A chosen bulk modulus for AlGaIn2As4 (Pmm2), reached by varying the share of As replaced by P

At which share of As replaced by P does the bulk modulus of AlGaIn2As4 (Pmm2) reach 53.83 GPa, within 0.70 GPa? Calculations with PET-OMat-S in UPET should answer this. Only a fixed set of settings can be run here: 0, 25, 50, 75 and 100 %.

We start at 75 % and get 64.30 GPa. That is too high. One run alone does not tell which way to go, so the next is at 100 %. It gives 69.11 GPa. Going by a straight line through the last two results, the target should be near 21 %. At 25 %, the nearest setting, we get 57.51 GPa. The linear estimate from the last two runs is about 1 %. The closest available setting is 0 %, and it gives 54.23 GPa. Good enough. The search is finished.